Worked exercise: using HSE06+D3 in VASP, determine the strain along [11-20] under uniaxial stress for which the density of In2Se3 (P-3m1) equals 5.908 g/cm³ to within 0.004 g/cm³. The settings at which a run can be made are -1.6, -0.8, 0, +0.8 and +1.6 %, and none besides.

Starting at 0 %, the result is 5.929 g/cm³.

It is known that stretching a crystal usually lowers its density. With the present result too high, that points us towards +1.6 %, and the calculation there gives 5.889 g/cm³.

Drawing a straight line through the two most recent results, we expect the target near +0.84 %. We therefore run at +0.8 %, the closest setting to hand, and obtain 5.909 g/cm³.

This is within the tolerance, so the search stops here.